**GaSe (P6_3mc): finding the number of layers that gives the wanted ionisation energy**

At what number of layers does the ionisation energy of GaSe (P6_3mc) come to 6.04 eV within 0.03 eV? I determined this with r2SCAN+D3(BJ) calculations in VASP 6.6.1. The available runs cover 1, 2, 3 and 4 layers and nothing in between.

The run at 4 layers comes out at 5.48 eV. My first run used a setting at one end of the available range, and the value came out too low. That left only the settings on one side. I ran 2 layers next, and it gave 5.71 eV. Right direction, but not far enough. At 1 layer the result is 6.06 eV. This result meets the target within the tolerance, and three runs were enough.